## Search for the strain along [001] under uniaxial stress that gives SnPbO2 (P4mm) a target minimum direct gap

For SnPbO2 (P4mm), the strain along [001] under uniaxial stress is varied until the minimum direct gap equals 2.43 eV within 0.01 eV. All runs use GLLB-SC in GPAW. A separate PBE+D3(BJ) relaxation preceded these calculations. Runs are restricted to the settings -2, -1, 0, +1 and +2 %.

A first run at 0 % gives 2.49 eV.
The value is too high, and the direction to go is not yet clear. A second run at −1 % gives 2.43 eV.
This is close enough to the target. The search was completed in two runs.